I wanted to find the pressure at which AuBiH4 (Cmmm) had a volume per atom of 11.8 Å³, to within 0.1 Å³, and ran rev-vdW-DF2 calculations in VASP to find it. The calculations could only be run at 0, 1, 2, 3 and 4 GPa.

The first run, at 1 GPa, gave 12.8 Å³. With the result too high, I used the fact that pressure lowers the volume per atom to pick the side of the next step. 2 GPa gave 12.5 Å³. A linear estimate from the previous two points gave about 4.3 GPa. I ran the nearest available setting, 4 GPa, which gave 11.8 Å³. That was within the tolerance of the target, so the search stopped there.